## Selecting a crystal by ionisation energy from films with (001) faces

Which of 12 films with (001) faces has an ionisation energy of 4.12 eV, within 0.20 eV? The ionisation energy is calculated with r2SCAN+D3(BJ) in the unnamed plane-wave code, one candidate at a time. The mean nearest-neighbour distance of each candidate is known from earlier calculations and is listed below.

| candidate | crystal structure | film | mean nearest-neighbour distance (Å) |
|---|---|---|---|
| Li9Bi2Sb(001) | Immm | 7.0 Å | 2.72 |
| Ag2CO3(001) | P2_1/m | 14.8 Å | 1.58 |
| Sr5TeSe4(001) | I4/m | 9.4 Å | 3.10 |
| HfO2(001) | P2_1/c | 5.2 Å | 1.98 |
| SnO2(001) | rutile | 9.7 Å | 2.00 |
| BaTiS4(001) | C2/c | 5.6 Å | 2.31 |
| Na2Be2O3(001) | P2_1/c | 9.8 Å | 1.77 |
| Ca2PN3(001) | Cmce | 11.2 Å | 1.87 |
| ScN(001) | rock salt | 6.8 Å | 2.19 |
| CO2(001) | P4_12_12 | 12.7 Å | 1.34 |
| SiO2(001) | rutile | 5.3 Å | 1.66 |
| Ba2HfO4(001) | I4/mmm | 13.3 Å | 2.27 |

The search is guided by a trend seen in earlier results for films with (001) faces: where the mean nearest-neighbour distance is larger, the ionisation energy is mostly lower.

1. The first candidate is SnO2(001), with an ionisation energy of 6.82 eV.
2. To lower the result, a crystal with a larger mean nearest-neighbour distance is taken: Li9Bi2Sb(001) (2.72 Å). Its result is 4.20 eV.

The result lies within the tolerance, so this crystal is the one sought. The search took two runs.